### Finding the wanted formation energy among crystals of space group Cm

Goal: among 14 crystals of space group Cm, one with a formation energy of -1.25 eV/atom, within 0.05 eV/atom. The formation energy is calculated per candidate with PBEsol in the unnamed plane-wave code. Earlier calculations give the mean nearest-neighbour distance for every candidate. These values are collected in the following table.

| candidate | mean nearest-neighbour distance (Å) |
|---|---|
| ScAl6InN8 | 1.91 |
| Zn2AlAgSe3S | 2.36 |
| Ga2Pb2Te5 | 2.69 |
| Ga3InN4 | 1.97 |
| Zr2Nb3SiCN3 | 2.17 |
| Cu2GeS3 | 2.24 |
| AlGa4As4P | 2.41 |
| Sc2TiSnO7 | 1.91 |
| Al2InSb2As | 2.57 |
| Ge5Sn7 | 2.62 |
| AlGa2InAs3N | 2.21 |
| Al3GaIn2P6 | 2.38 |
| Ga3In3Sb2As4 | 2.54 |
| Si9GeSn2 | 2.39 |

For crystals of space group Cm, earlier results link a larger mean nearest-neighbour distance to a higher formation energy in most cases. The choice of candidates follows this rule.

The search begins with Al3GaIn2P6, which gives -0.41 eV/atom. The result exceeds the target. We pick a crystal with a smaller mean nearest-neighbour distance, Zr2Nb3SiCN3 at 2.17 Å, and obtain -0.94 eV/atom. Drawing a straight line through the last two results gives a mean nearest-neighbour distance of about 2.05 Å for the target. Next, then, is Ga3InN4 (1.97 Å), with -0.39 eV/atom. The rule of thumb fails for Ga3InN4, whose result moved away from the target. Since the mean nearest-neighbour distance is not the only factor, we keep searching. We need a lower value and therefore a smaller mean nearest-neighbour distance. The next candidate, ScAl6InN8 (1.91 Å), yields -1.25 eV/atom. This crystal meets the target of -1.25 eV/atom, and the search stops here.